The task is to find the strain along [100] under uniaxial stress for which the uniaxial stress of TaNbP2 (Pmm2) equals 1.024 GPa, allowing 0.200 GPa. Runs are done with PET-OMat-S in UPET. Only -1, -0.5, +0.5 and +1 % can be run, and nothing else is available.

Run 1, at -1 %, gives -2.100 GPa. The result is too low, and more stretching needs more tensile stress. Moved to -0.5 % accordingly, which gives -1.002 GPa. Drawing a straight line through the last two points puts the target near +0.42 %. The closest setting on offer is +0.5 %. Result: 1.136 GPa. This meets the target. Setting +0.5 %, result 1.136 GPa, after three runs.